# Li2S (antifluorite): density as controlled by biaxial strain in the (110) plane

The question addressed here is what biaxial strain in the (110) plane gives Li2S (antifluorite) a density of 1.58 g/cm³, to within 0.01 g/cm³. Each step is a calculation with SevenNet-l3i5, carried out in SevenNet 0.13.0. The available settings are limited to 0, +1.2, +2.4 and +3.6 %.

The first run, at 0 %, gives 1.63 g/cm³.

The value so far is too high. Since stretching a crystal usually lowers its density, the next run used +1.2 %, which gave 1.60 g/cm³.

The last two runs, joined by a straight line, point to about +2.0 %. Taking the nearest available setting, +2.4 %, gives 1.57 g/cm³.

This is within the tolerance of the target, so the search ends here.